Runs with PET-OMAD-S in UPET are to find the strain along [1-100] under uniaxial stress at which the mean nearest-neighbour distance of GaAlP2 (P3m1) is 2.3627 Å, within 0.0006 Å. Settings other than -1, 0, +1 and +2 % cannot be run.

Run 1, at 0 %, gives 2.3592 Å. The value is too low. Since stretching a crystal usually moves its atoms apart, the next setting is +1 %, which gives 2.3617 Å.

Not yet there, so further on to +2 %: 2.3646 Å. No match. The target of 2.3627 Å sits between the results for the adjacent settings +1 % and +2 %, both outside tolerance. +1 % is closest with 2.3617 Å. A straight line between the two results meets the target at roughly +1.3 %.

All runs above are tabulated here in order of execution.

| strain (%) | mean nearest-neighbour distance (Å) |
|---|---|
| 0 | 2.3592 |
| 1 | 2.3617 |
| 2 | 2.3646 |